Finding a crystal with a wanted maximum zone-centre phonon frequency without LO shift among crystals that contain silicon

The question was which of 9 crystals that contain silicon has a maximum zone-centre phonon frequency without LO shift of 1236.12 cm⁻¹, within 10.00 cm⁻¹. The maximum zone-centre phonon frequency without LO shift had to be calculated with MACE-MPA-0+D3(BJ) in MACE 0.3.16 for one candidate at a time. Below is the mean atomic mass of every candidate, which did not need to be calculated:

```
candidate,structure,mean atomic mass (u)
Hf3Si3N8,C2,52.27
SiGe2SnO8,Pmmm,35.00
Mg2ZrSiO6,Pmm2,26.39
ZnSiO3,R3m,28.29
SiCO4,Imm2,17.35
Mg4TiSiO8,F-43m,21.51
SiGe2PbO8,Cmmm,42.38
TiNiSi,half-Heusler,44.88
Si3N4,P6_3/m,20.04
```

For crystals that contain silicon, earlier results indicate that the maximum zone-centre phonon frequency without LO shift is mostly lower where the mean atomic mass is higher. The choice of candidates followed this.

For TiNiSi, the first candidate, the result was 335.92 cm⁻¹.

That is too low, so I took a crystal with a lower mean atomic mass next: SiCO4, with a mean atomic mass of 17.35 u. It gave 1239.58 cm⁻¹.

This is the crystal sought. The search took two runs in total.